We want to find the biaxial strain in the (001) plane at which NiCu4Ag2 (I4mm) has a volume per atom of 12.608 Å³, give or take 0.007 Å³. To find it, we run PBEsol in Quantum ESPRESSO 7.5. We can only run the calculation at a fixed set of settings, namely -4.5, -3, -1.5 and 0 %.

The first run, at 0 %, gives 12.674 Å³. The value so far is too high. We know that stretching a crystal usually gives it more volume, so the next setting should lie on the side that corrects this. That points to -1.5 %, which gives 12.663 Å³. That step went the right way, but not far enough, so we go further, to -3 %. It gives 12.605 Å³. This is close enough to the target of 12.608 Å³, and we can stop. Interpolating between the runs, we'd hit exactly 12.608 Å³ at about -2.92 %.